At which biaxial strain in the (0001) plane does the minimum direct gap of SiC (wurtzite) come to 4.512 eV, within 0.020 eV? We answer this with G0W0@PBE calculations in VASP. The structures come from a prior relaxation with PBE. Runs are available at 0, +1, +2 and +3 % and at no other setting.

At 0 %, the first calculation yields 4.957 eV. The opening run at the edge of the range returns a value above the target. That leaves settings on one side only, and +1 % comes next, with a result of 4.813 eV.

The linear estimate from the last two runs points to about +3.1 %, so we run at +3 %, the closest available setting. It yields 4.516 eV. The value is close enough to the target, so the search concludes after three runs.

The next table gives each run from the description above in its original order.

```
strain (%)  minimum direct gap (eV)
0                             4.957
1                             4.813
3                             4.516
```